The task is to find, among 13 crystals of three elements, one with a shear modulus of 132.7 GPa within 2.0 GPa. Candidates are calculated one by one with PET-OMat-S in UPET 0.3.1. The table gives the volume per atom of the candidates, known from earlier calculations.

| candidate | volume per atom (Å³) |
|---|---|
| Ga2Ni6P (P-62m) | 11.74 |
| MnFeB (Ima2) | 8.83 |
| VNiAg (Imm2) | 13.78 |
| Al4Co3Ni (R3) | 12.16 |
| PdMoGe2 (P2_1) | 15.71 |
| MgPbS2 (P4/mmm) | 23.16 |
| Ta2CoMo (Heusler) | 15.68 |
| GaW4S8 (F-43m) | 18.18 |
| Mg4MnN4 (P-43m) | 12.52 |
| MnFe3Co2 (P4/mmm) | 11.35 |
| HfTa2N3 (P-3m1) | 11.07 |
| SiGeSn2 (Cm) | 28.87 |
| Ta8Ni3Pt (I4/m) | 16.18 |

The search is guided by a trend seen in earlier results for crystals of three elements: where the volume per atom is larger, the shear modulus is mostly lower.

For the first candidate, MgPbS2, the shear modulus comes out as 34.5 GPa.

Since the value lies below the target, MnFeB is chosen next for its smaller volume per atom of 8.83 Å³. It yields 132.2 GPa.

The result lies within the tolerance, so this crystal is the one sought. The search took two runs.